Search among crystals of space group Cm that contain selenium for a wanted Young's modulus

Using the unnamed code with PBE, the Young's modulus was computed candidate by candidate to find which of 11 crystals of space group Cm that contain selenium comes to 44.4 GPa within 3.0 GPa. Each candidate's formation energy has been obtained in earlier calculations. The values are summarised in the following table.

| candidate | formation energy (eV/atom) |
|---|---|
| ZnBe3TeSe2S | -0.6627 |
| ZnCd2HgSe4 | -0.5333 |
| ZnBe3Te2SeS | -0.5519 |
| Zn4Te2SeS | -0.5817 |
| Cd6TeSe2S3 | -0.5978 |
| CdPb4Te2Se3 | -0.4677 |
| Zn3HgTe2SeS | -0.4561 |
| Tl3AsSeS2 | -0.3185 |
| Sn4Se5S3 | -0.3457 |
| Cd2Hg3Te3Se2 | -0.3179 |
| Ge3PbTeSe3 | -0.2245 |

Among crystals of space group Cm that contain selenium, a higher formation energy has mostly gone with a lower Young's modulus in earlier results, and the choice of candidates follows this trend. For Tl3AsSeS2, the first candidate, the result is 11.1 GPa. Since the value is below the target, the next choice is CdPb4Te2Se3, whose formation energy is lower at -0.4677 eV/atom. The result is 36.4 GPa. A linear estimate from the last two results places the target near a formation energy of -0.5149 eV/atom, so ZnCd2HgSe4, at -0.5333 eV/atom the closest among those left, is calculated next. It yields 44.9 GPa. Because this result lies within the tolerance, this crystal is the one sought, identified after three runs.